# Minimum optical phonon frequency among crystals of the NiAs type

Among 11 crystals of the NiAs type, the one sought has a minimum optical phonon frequency of 148.6 cm⁻¹, allowing 4.0 cm⁻¹. Its minimum optical phonon frequency is obtained candidate by candidate with PBEsol in SIESTA.

Each candidate's volume per atom, taken from earlier calculations, is shown in the following table.

| candidate | volume per atom (Å³) |
|---|---|
| TiCu | 15.600 |
| NiSb | 17.115 |
| RhB | 10.052 |
| PdSn | 20.006 |
| NiSn | 16.961 |
| TiSb | 21.658 |
| CoB | 7.999 |
| PtSb | 20.929 |
| TaP | 15.408 |
| CrSb | 19.878 |
| FeSe | 15.795 |

Among crystals of the NiAs type, a larger volume per atom has mostly gone with a lower minimum optical phonon frequency in earlier results, and the search uses this to choose. The search opens with TiSb, whose minimum optical phonon frequency comes out as 143.6 cm⁻¹. With the result too low, PtSb is chosen for its smaller volume per atom of 20.929 Å³. It returns 64.7 cm⁻¹. Contrary to the rule of thumb, PtSb lands further from the target. Other factors besides volume per atom play a part. Since the result falls short of the target, TaP follows, its volume per atom being smaller at 15.408 Å³. The result is 148.8 cm⁻¹. The search ends here, since this crystal meets the target of 148.6 cm⁻¹.